We search 11 crystals that contain thallium for an elastic constant C33 of 55.1 GPa, within 8.0 GPa, calculating one candidate at a time with PET-OMat-S in UPET 0.3.1. Known from earlier work, the formation energy of each candidate is shown below.

| candidate | structure | formation energy (eV/atom) |
|---|---|---|
| TlGeI3 | R3m | −0.56 |
| TlIr2Si2 | P-3m1 | 0.02 |
| TiTlCuN2 | P-4m2 | −0.32 |
| Hf4Tl3 | P6/mmm | 0.20 |
| ScTlS2 | R-3m | −1.38 |
| ZrTlCuN2 | P-4m2 | −0.35 |
| TlIr2Sn2 | P-3m1 | 0.04 |
| GaTlTe2 | I4/mcm | −0.38 |
| LaMgTl | P-62m | −0.38 |
| Tl5AgSe3 | P-62m | −0.24 |
| TlIr2Ge2 | P-3m1 | 0.09 |

Earlier results for crystals that contain thallium show that those with a higher formation energy mostly have a higher elastic constant C33. This guides the choice among the candidates.

1. For Hf4Tl3, calculated first, the result is 208.2 GPa.
2. The result is above the target. We turn to TlGeI3, whose formation energy is lower at −0.56 eV/atom, and obtain 7.6 GPa.
3. Since the value falls short of the target, ZrTlCuN2 follows, with a higher formation energy of −0.35 eV/atom. It yields 66.5 GPa.
4. Too high. The next candidate should have a lower formation energy, so we take GaTlTe2 (−0.38 eV/atom). Its result is 52.9 GPa.

Its value matches the target of 55.1 GPa within the tolerance, so this is the crystal the search looked for.